# A search over films with (11-20) faces for a chosen value of ionisation energy

To find an ionisation energy of 8.0 eV, within 0.1 eV, among 8 films with (11-20) faces, we calculate the ionisation energy of single candidates in turn, with HSE06@PBE in GPAW. Before these calculations, the structures were relaxed with a different method, LDA. For each candidate, the table lists the band gap from earlier calculations.

```
candidate       crystal structure             film  band gap (eV)
Sr2CaF6(11-20)              P-3m1            5.9 Å           7.28
SiGe3(11-20)                  R3m  7.9 Å, H-capped           1.78
MgSiO3(11-20)                 R-3            4.7 Å           5.67
GaAlSb2(11-20)                R3m            8.6 Å           1.14
Zn2TeSe(11-20)               P3m1            8.2 Å           2.89
Ga3AsP2(11-20)               P3m1            5.8 Å           0.84
Li3Sb(11-20)             P6_3/mmc            4.6 Å           1.36
SnPbTe2(11-20)               R-3m            8.9 Å           0.92
```

A useful guide comes from earlier results for films with (11-20) faces. Those with a larger band gap mostly have a higher ionisation energy, so we pick candidates with this in mind. The search opens with Ga3AsP2(11-20). Its ionisation energy is 5.6 eV. The value lies below the target. Moving to a larger band gap, we calculate MgSiO3(11-20), whose band gap is 5.67 eV, and get 8.0 eV. That is close enough to the target of 8.0 eV, so this crystal is our answer.